Biaxial strain in the (0001) plane as a control parameter for the mean nearest-neighbour distance of Ga7InSe7S (P3m1)

For Ga7InSe7S (P3m1), the biaxial strain in the (0001) plane required to bring the mean nearest-neighbour distance to 2.4651 Å, within 0.0010 Å, was established by a series of r2SCAN+D3(BJ) calculations with VASP. No runs are possible at settings other than 0, +1, +2 and +3 %.

A value of 2.4573 Å resulted from the initial run at 0 %. The value obtained so far was too low. Since stretching a crystal usually moves its atoms apart, the search moved to +1 %, which gave 2.4650 Å. The target of 2.4651 Å is thus met within the tolerance, and the search was concluded after two runs.